For Si3Ge3N8 (Pm), the question was at which share of Ge replaced by Zr its lattice parameter b would equal 3.198 Å, within 0.009 Å. It was answered with MACE-MPA-0 calculations run in MACE 0.3.16. The settings open to the runs were limited to 0, 33.3, 66.7 and 100 %.

A first run was made at 0 %, giving 3.019 Å. Starting from an extreme setting gave a value that was too low. With every remaining setting on one side, 66.7 % was tried next, and the result was 3.111 Å. The last step went the right way but not far enough, so the next run was at 100 %, further on. It gave 3.196 Å. The result matched the target of 3.198 Å within the tolerance, and no further runs were made.